### Crystals of four elements screened for maximum zone-centre phonon frequency without LO shift

Among 11 crystals of four elements, the target is a maximum zone-centre phonon frequency without LO shift of 306.15 cm⁻¹ to within 7.00 cm⁻¹. Calculations use PBE in GPAW and treat one candidate at a time.

Values of bulk modulus from earlier calculations are available for all candidates and are shown in the following table.

```
candidate,structure,bulk modulus (GPa)
CdHg2Te2S,P3m1,39
VWSi2Ge2,Cmmm,175
TlBiSeS,C2/m,38
AlGaInAs3,Imm2,59
AlInBiAs,Pmm2,44
MgHg2Te2Se,P3m1,36
Ba2ZrTiO6,Fm-3m,157
Co3IrSi3Ge,R3,210
Ca3Ag3BiP2,P-6,58
ZnCdHgS3,P3m1,56
CsKSnCl6,F-43m,10
```

Within crystals of four elements, earlier results link a higher bulk modulus to a higher maximum zone-centre phonon frequency without LO shift in most cases. Candidates are chosen with this in mind. First, MgHg2Te2Se is calculated. Its maximum zone-centre phonon frequency without LO shift is 275.34 cm⁻¹. Too low. Next is AlInBiAs, whose bulk modulus is higher at 44 GPa. Result: 301.12 cm⁻¹. This crystal meets the target of 306.15 cm⁻¹, and the search stops here.